Crystals of space group P-6m2 screened for a given maximum zone-centre phonon frequency without LO shift

A maximum zone-centre phonon frequency without LO shift of 495.2 cm⁻¹, within 20.0 cm⁻¹, is looked for among 12 crystals of space group P-6m2. Candidates are calculated singly with PET-MAD-S 1.6 in UPET. From earlier calculations, the following values of bulk modulus are available for the candidates:

\begin{tabular}{lr}
\hline
candidate & bulk modulus (GPa) \\
\hline
TiNbAlC & 155.8 \\
LiY6Al & 38.6 \\
RuMoGe & 199.9 \\
Hf2NbVN4 & 265.4 \\
Ti4AlSiN2 & 153.9 \\
HfRuWC & 245.8 \\
KPb2PCl2 & 32.6 \\
TaMo2CN2 & 286.3 \\
HfNbN2 & 238.0 \\
LaPtSb & 83.0 \\
HfAlN2F & 191.6 \\
LaMg2Te3F & 56.3 \\
\hline
\end{tabular}

Previous calculations on crystals of space group P-6m2 mostly show a higher maximum zone-centre phonon frequency without LO shift for those with a higher bulk modulus. The search was guided accordingly.

A first calculation for TiNbAlC yields 650.8 cm⁻¹. The value lies above the target, and a candidate with a lower bulk modulus is taken: LaPtSb (83.0 GPa), which gives 183.8 cm⁻¹. Fitting a straight line to the last two results gives a bulk modulus of about 131.5 GPa. So Ti4AlSiN2 is next, at 153.9 GPa. Its result is 578.7 cm⁻¹. Search outcome: no match. According to the guiding rule and the values computed so far, the wanted crystal should have a bulk modulus in the range 83.0 GPa to 153.9 GPa. No candidate left untested falls within this range. The closest value, 578.7 cm⁻¹, was given by Ti4AlSiN2.